For Ni8Si7Ge (Pm), the aim is to find the share of Ni replaced by Pt at which the formation energy comes to −0.45 eV/atom within 0.01 eV/atom. Calculations with PET-OMat-S, carried out in UPET, settle the matter. At our disposal are runs at the settings 0, 37.5, 62.5, 87.5 and 100 % and at no others, and it is within this set that the answer has to be found.

Starting at 100 %, one obtains −0.64 eV/atom. Since the first run used a boundary setting and fell short of the target, there was no choice about the direction in which to proceed. The following run, with 62.5 %, gave −0.56 eV/atom. The last two runs, joined by a straight line, suggest that the target is reached at about 11 %. We therefore take 0 %, the nearest setting, and obtain −0.45 eV/atom. That is close enough to −0.45 eV/atom, so no further run is needed.